Biaxial strain in the (001) plane and the minimum direct gap of Pb5Te3Se2 (C2/m)

At which biaxial strain in the (001) plane does the minimum direct gap of Pb5Te3Se2 (C2/m) reach 0.335 eV, within 0.007 eV? Calculations with PBEsol in VASP answer this. The calculations can be done at -1, -0.5, 0, +0.5 and +1 % only.

A first run at 0 % gives 0.377 eV.

The result exceeds the target. We need a second point to find the direction. At -1 % we get 0.315 eV.

By a linear estimate from the last two runs, the target lies near -0.68 %. The closest setting is -0.5 %. Its result is 0.349 eV.

Between the neighbouring settings -1 % and -0.5 %, the result passes the target of 0.335 eV. Neither result is within the tolerance. The closest value is 0.349 eV, from -0.5 %. A straight line between the two points meets the target at about -0.71 %.